This example asks at which share of Cu replaced by Ag the density of CuI (zinc blende) equals 5.843 g/cm³, to within 0.010 g/cm³. We answer it by calculations in SIESTA 5.4.2 with WC. Calculations are available only at the following settings: 0, 25, 50, 75 and 100 %.

A first run at 100 % yields 5.803 g/cm³.

Since the first run already sat at one end of the range of settings and its value was too low, the remaining candidates all lie on one side of it. Of these, 75 % comes next, and it gives 5.876 g/cm³.

Since 75 % and 100 % are adjacent settings and their results bracket 5.843 g/cm³ without either being close enough, no setting satisfies the target. The best we can do is 75 %, which gives 5.876 g/cm³. A straight line through the two results crosses the target near 86 %.